### The work function of films with (110) faces that contain gallium: a targeted screening

This search looks among 14 films with (110) faces that contain gallium for one whose work function is 3.60 eV within 0.03 eV, calculating candidates one by one with PBE in VASP 6.6.1. The mean nearest-neighbour distance of each candidate is known from earlier calculations and is listed in the following table.

```
candidate,crystal structure,film,mean nearest-neighbour distance (Å)
TiGaCo2(110),–,"8 Å, Ga at the surface",2.4743
ScGa(110),CsCl type,4.7 Å,2.9220
Li2GaPd4Sn(110),–,"9 Å, Ga at the surface",2.6197
V3GaCo3Si2(110),–,"12 Å, Ga at the surface",2.3148
Ga2Cu5Au3(110),–,"10 Å, Ga at the surface",2.6914
LiGa2Ru(110),–,"11 Å, Ga at the surface",2.5780
AlGaCoRu(110),P4mm,4.2 Å,2.4651
Ga3P2N(110),–,"12 Å, N at the surface",2.1770
LiGaAg2(110),Heusler,9.0 Å,2.7212
Ga4Ni3(110),C2/m,10.9 Å,2.4148
GaSb(110),P4/mmm,5.8 Å,2.8089
Al2GaInCu2(110),–,"9 Å, Ga at the surface",2.5213
GaCo(110),–,"12 Å, Ga at the surface",2.4567
Ti2AlGa(110),P4/mmm,4.0 Å,2.7573
```

For films with (110) faces that contain gallium, earlier results indicate that the work function is mostly smaller where the mean nearest-neighbour distance is larger, and the search made use of this.

For the first candidate, Ga2Cu5Au3(110), the calculation gives 4.36 eV. The value exceeds the target, so the next candidate has a larger mean nearest-neighbour distance. This is ScGa(110), with 2.9220 Å, and it gives 3.61 eV. That places it within the tolerance, and the search concludes after two runs.